Task: among 16 crystals of space group P3m1 that contain selenium, find one with a density of 5.4 g/cm³ ± 0.2 g/cm³. Each candidate is calculated separately with PBE in SIESTA. The mean atomic mass of each candidate, known beforehand, is listed below.

```
candidate    mean atomic mass (u)
Mg2Hg2SeS3                  78.12
ZnCd3Se4                    89.81
ZnCdSe2                     83.93
Mg2Pb4SeS5                  93.06
Mg2Zn4SeS5                  45.78
CoPd3Te2Se2                 98.92
Hg4SeS3                    122.19
CdCu3Se2S2                  65.64
Pb2TeSe                    155.24
Cd6TeSeS4                   84.11
Mg2Hg4SeS5                  90.85
Mg3CdSe2S2                  50.92
Mg2Mn4SeS5                  42.30
MgZnSe2                     61.91
NiPdTeSe                    92.92
Zn6TeSeS4                   60.59
```

In earlier results for crystals of space group P3m1 that contain selenium, mean atomic masses and densities mostly rise together: a higher mean atomic mass, a higher density. The selection follows this trend.

The first candidate is Zn6TeSeS4, with a density of 4.6 g/cm³. Too low, so next comes a crystal with a higher mean atomic mass: Mg2Hg2SeS3, at 78.12 u. It gives 4.9 g/cm³. The linear estimate is a mean atomic mass of about 107.34 u. Of the remaining candidates, CoPd3Te2Se2 comes closest with 98.92 u, and it gives 8.3 g/cm³. From the last two results, a linear estimate puts the target near a mean atomic mass of 81.18 u. The next candidate is therefore ZnCdSe2, with 83.93 u. It gives 5.3 g/cm³. This crystal matches the target value 5.4 g/cm³, so the search stops after four runs.